Here the goal is a density of 3.560 g/cm³ for SrCl2 (fluorite), to within 0.010 g/cm³, by adjusting the biaxial strain in the (001) plane. I did the calculations with LDA in ABINIT. The only settings I can do runs at are -4.5, -3, -1.5 and 0 %.

I started at -1.5 % and got 3.420 g/cm³. The result so far is too low, and stretching a crystal usually lowers its density. That points to -4.5 %, and the run there gave 3.560 g/cm³. That meets the target within the tolerance, after two runs.